Share of Si replaced by Ge required for a chosen lattice parameter b in Zr2TiPdSi4 (Pm)

We looked for the share of Si replaced by Ge that brings the lattice parameter b of Zr2TiPdSi4 (Pm) to 3.737 Å (tolerance 0.001 Å), calculating with PET-OMAD-S in UPET. Only 0, 6.25, 12.5 and 25 % can be used as settings for the runs.

A first calculation at 6.25 % yields 3.747 Å.

That is too high, and one run does not show which way to go, so we tried 12.5 % next, which gives 3.755 Å.

This went in the wrong direction. Turning to the other side, the run at 0 % gives 3.737 Å.

Close enough to 3.737 Å, so the search is complete.